Among 11 crystals that contain oxygen, one was sought with a band gap of 1.66 eV, within 0.20 eV. The r2SCAN+D3(BJ) calculations, run in GPAW, took one candidate at a time. The atomic positions and cells came from an earlier relaxation with PBEsol. Each candidate's mean atomic mass was already available and is listed below.

```
candidate	structure	mean atomic mass (u)
AlGaIn2O6	P-6m2	42
SiGeN2O	Cc	29
Li2AgAuO2	Fmmm	58
ZnCdO2	P3m1	52
AlPO4	I-4	20
Ga2O3	Cmcm	37
SiO2	P6_222	20
Ge2N2O	Cmc2_1	38
Sr2SnO4	I4/mmm	51
Li2HClO	Pnma	13
SiO2	I4_1/amd	20
```

The choice of candidates drew on a pattern seen earlier in crystals that contain oxygen: where the mean atomic mass was higher, the band gap was mostly smaller.

Ga2O3 was calculated first. Its band gap came to 2.06 eV.

That was too high, so the next candidate had a higher mean atomic mass: Ge2N2O, with 38 u. It gave 3.37 eV.

Contrary to the rule of thumb, Ge2N2O took the value further from the target. The mean atomic mass alone did not decide the outcome, and the search continued. Since the value was above the target, Sr2SnO4 was tried next, with a higher mean atomic mass of 51 u. The result was 3.60 eV.

Sr2SnO4 went against the rule of thumb and moved the result away from the target. Other factors besides the mean atomic mass were at work, and the search continued. Since the value was above the target, Li2AgAuO2 was tried next, with a higher mean atomic mass of 58 u. The result was 1.71 eV.

With that result, the search had found its crystal after four runs.